# Finding a crystal with a wanted minimum direct gap among crystals of space group Imm2

Which of 11 crystals of space group Imm2 has a minimum direct gap of 0.55 eV, within 0.07 eV? To find out, I calculated the minimum direct gap of the candidates one at a time with PBEsol in VASP 6.6.1.

Earlier calculations provide the volume per atom for all of the candidates, which I list here.

| candidate | volume per atom (Å³) |
|---|---|
| Al2BSbAs2 | 21.3 |
| Sc3GaInN5 | 11.2 |
| CaGe6N8 | 13.6 |
| AgNO2 | 13.3 |
| Al3Ga2P5 | 20.3 |
| Cd7Se6S | 27.7 |
| Na2LiN3O6 | 12.2 |
| Si3Ge | 20.6 |
| Hg2SiH2O5 | 14.5 |
| AlGa2P2N | 16.6 |
| Be4PbSe4S | 19.5 |

Among crystals of space group Imm2, a larger volume per atom has mostly gone together with a smaller minimum direct gap in earlier results, and this guided the search. The search began with Na2LiN3O6, which gave 2.26 eV. That is too high, so I took a crystal with a larger volume per atom next: Al2BSbAs2, with a volume per atom of 21.3 Å³. It gave 1.32 eV. As the value was too high, I moved to Cd7Se6S, whose volume per atom of 27.7 Å³ is larger. It gave 0.51 eV. This is the crystal sought. The search took three runs in total.